A mean nearest-neighbour distance of 2.3497 Å, within 0.0020 Å, is targeted for CeO2 (fluorite) by varying the shear strain between [110] and [001]. All runs were made in UPET with PET-OMat-S. The available settings are limited to 0, +1.5, +3 and +4.5 %.

A first calculation was made at 0 %, giving 2.3656 Å. +3 % was taken next, giving 2.3345 Å. This follows because the first run, made at an extreme setting, was too high, so only settings on one side were left. From a straight line through the two most recent results, the target should be met near +1.5 %. The run was made at +1.5 %, the nearest possible setting, giving 2.3498 Å. That lies within the tolerance, and no further runs were needed.

A summary of all runs, in the order of execution, is given here.

```
strain (%)  mean nearest-neighbour distance (Å)
0                                        2.3656
3                                        2.3345
1.5                                      2.3498
```